Task: among 9 crystals of space group F222, find one with a Young's modulus of 277.58 GPa, within 3.00 GPa. Each candidate is calculated separately with PET-MAD-S 1.6 in UPET. For each candidate, the mean nearest-neighbour distance was obtained in earlier calculations. The values are collected here.

```
candidate,mean nearest-neighbour distance (Å)
TiTaSi2Ge2,2.5704
TiWSi2Ge2,2.5546
ZrTiSi2Ge2,2.6346
TiVGe4,2.5855
HfTiSi4,2.5825
ZrNbGe4,2.6818
TiNbGe4,2.6282
HfTiSi2Ge2,2.6256
Cd2CuAuPb2,2.8733
```

The choice is guided by earlier results for crystals of space group F222, where a lower Young's modulus is mostly found together with a larger mean nearest-neighbour distance.

First, TiTaSi2Ge2 is calculated, giving 255.39 GPa. With the value below the target, TiWSi2Ge2 is chosen for its smaller mean nearest-neighbour distance of 2.5546 Å. It yields 279.11 GPa. Since the result lies within the tolerance, the search is over and this crystal is the one sought.